The question here is at which share of Ga replaced by In the lattice parameter b of Al2Ga3Sb5 (Cm) reaches 4.50 Å, to within 0.01 Å. We answer it with PBEsol calculations in VASP 6.6.1. Runs were not possible at arbitrary settings. We could use 0, 16.7, 50, 83.3 and 100 % and no others.

Our first calculation is at 50 %. The result is 4.44 Å. That is lower than we want. One run alone does not show which way the setting should change, so a second run follows at 16.7 %, giving 4.38 Å.

A straight line through the last two runs reaches the target at about 83 %. The nearest available setting is 83.3 %, which gives 4.50 Å. The value is within the tolerance, which completes the search after three runs.